It was to be determined at which pressure the volume per atom of Ge2Sn4Te3Se3 (P2/m) comes to 23.7 Å³ within 0.1 Å³. Calculations were performed with CP2K 2026.2 at the LDA level. No runs can be carried out except at 0, 2, 4 and 8 GPa.

A first calculation was made at 0 GPa, yielding 26.5 Å³. A value that is too high has been obtained up to this point. Since pressure lowers the volume per atom, the setting 4 GPa is selected next, and the result is 24.9 Å³. According to a straight line through the last two runs, the target lies at about 7.0 GPa. The closest setting available, 8 GPa, gave 23.7 Å³. The target of 23.7 Å³ is thus met within the tolerance, and the search is ended after three runs.